On finding a specified density of states near the Fermi level among crystals of space group P4/mmm

The question is which of 9 crystals of space group P4/mmm has a density of states near the Fermi level of 0.955 states/eV per atom, within 0.010 states/eV per atom. The density of states near the Fermi level is calculated for one candidate at a time with PBEsol in VASP 6.6.1. All calculations use structures relaxed beforehand with LDA.

The following table lists the candidates together with the mean atomic mass of each, already known.

```
candidate	mean atomic mass (u)
ReMoO6	47.27
Ba2TiRuO6	51.96
MnIr	123.58
LuTi2BiO6	57.57
HfTiN2	63.59
Sr2TiRuO6	42.02
Al2CoNi	42.90
Ca2TiRuO6	32.51
La2AlRuO6	50.19
```

Within crystals of space group P4/mmm, those with a higher mean atomic mass have in earlier results mostly shown a higher density of states near the Fermi level. The next candidate is chosen with this in mind.

La2AlRuO6 is calculated first and gives 0.286 states/eV per atom. The result falls short of the target. The next candidate is therefore MnIr, whose mean atomic mass is higher at 123.58 u. Its result is 0.960 states/eV per atom. This is the crystal that was looked for, and the search stops here.